This protocol describes a search for the pressure at which the volume per atom of CsK2Sb (Heusler) equals 39.2 Å³ within 0.4 Å³. All runs use PET-OMat-S+D3(BJ) in UPET. The runs can only be carried out at the following settings: 0, 1.5, 3, 4.5 and 6 GPa.

The first run, at 3 GPa, gives 33.9 Å³.

Known from physics: pressure lowers the volume per atom. With the current value too low, the search moves to 1.5 GPa and obtains 36.1 Å³.

A straight line through the last two runs reaches the target at about −0.6 GPa. The nearest available setting is 0 GPa, which gives 39.3 Å³.

That is close enough to the target, and no further run is needed.